This search looks for the pressure at which the density of NiPt (P4/mmm) hits 17.04 g/cm³ to within 0.05 g/cm³, using PBEsol as implemented in VASP 6.6.1. Runs are possible only at 0, 4, 8 and 16 GPa.

Our first setting is 0 GPa. It gives 16.54 g/cm³.

Our last value was too low, and since pressure raises the density, we know where to look next. The run at 8 GPa gives 17.02 g/cm³.

That is within the tolerance, so the search ends here.